My target is a minimum direct gap of 5.44 eV for NaTaO3 (cubic perovskite), with a tolerance of 0.01 eV. I vary the shear strain between [110] and [001] and calculate each setting with PBE0@PBE in GPAW 26.7.0. Before these calculations, the structures had been relaxed with LDA. I have set up calculations at 0, +1.5, +3 and +4.5 % only. Settings between these values are not possible.

I started at +1.5 %, which gives 5.49 eV.

This is too high. One run does not tell me which direction to go, so I made a second run at +3 %, which gives 5.44 eV. With that, the target of 5.44 eV is met within the tolerance, after two runs in total.